**Searching over the biaxial strain in the (001) plane for a wanted mean nearest-neighbour distance in Ga2TeSe (Ima2)**

We look for the biaxial strain in the (001) plane that brings the mean nearest-neighbour distance of Ga2TeSe (Ima2) to 2.7261 Å (tolerance 0.0020 Å), calculating with PBEsol in SIESTA 5.4.2. Calculations can be done at -1.5, 0, +1.5 and +3 % and at no other setting.

The first run, at 0 %, gives 2.7036 Å.

The value so far is too low. Since stretching a crystal usually moves its atoms apart, the next setting to try is +3 %. It gives 2.7265 Å. This meets the target, and we stop.